Calculations with GLLB-SC in GPAW 26.7.0 are used to find the biaxial strain in the (001) plane that brings the band gap of ZrO2 (P4_2/mnm) to 6.616 eV, within 0.020 eV. Relaxation of the crystal structures was done first, with PBEsol. Calculations are available only at the following settings: 0, +1.2, +2.4 and +3.6 %.

The first run, at 0 %, gives 6.749 eV. A value that is too high at an extreme setting leaves one direction open. The search moves to +2.4 %, which gives 6.488 eV.

A straight line through the two latest runs gives about +1.2 %. Rounded to the nearest setting, +1.2 %, the run yields 6.614 eV. With this value inside the tolerance, the search is complete after three runs.

The complete sequence of runs is summarised below.

\begin{tabular}{lr}
\hline
strain (\%) & band gap (eV) \\
\hline
0 & 6.749 \\
2.4 & 6.488 \\
1.2 & 6.614 \\
\hline
\end{tabular}